## Search among crystals of three elements for a crystal with a specified effective electron mass

To identify a crystal with an effective electron mass of 0.672 mₑ (tolerance 0.030 mₑ) among 10 crystals of three elements, mBJ calculations were run in VASP 6.6.1 for one candidate at a time. Prior to these calculations, the structures were relaxed with r2SCAN+D3(BJ).

For each candidate, the band gap was already available from earlier calculations and is listed here.

| candidate | structure | band gap (eV) |
|---|---|---|
| CdSnO2 | P4mm | 1.3 |
| In2Se2S | P-3m1 | 1.0 |
| Th2Se3S3 | Pm | 2.2 |
| Hg2SO4 | P2/c | 3.0 |
| Al4Se3S | P3m1 | 2.0 |
| MgSnO2 | P4mm | 2.6 |
| Hg2TeO4 | P2/c | 1.4 |
| AlB7N8 | Cm | 3.2 |
| ZnSnO2 | P4mm | 2.5 |
| ZnH6C2 | P2_1/c | 5.8 |

Candidates were selected using the trend found earlier for crystals of three elements: a larger band gap mostly came with a larger effective electron mass.

The initial candidate, In2Se2S, gave an effective electron mass of 0.352 mₑ. The next candidate, Al4Se3S, was chosen for its larger band gap of 2.0 eV, because the previous value was too low. It gave 0.689 mₑ. This crystal was therefore the one sought, and the search ended.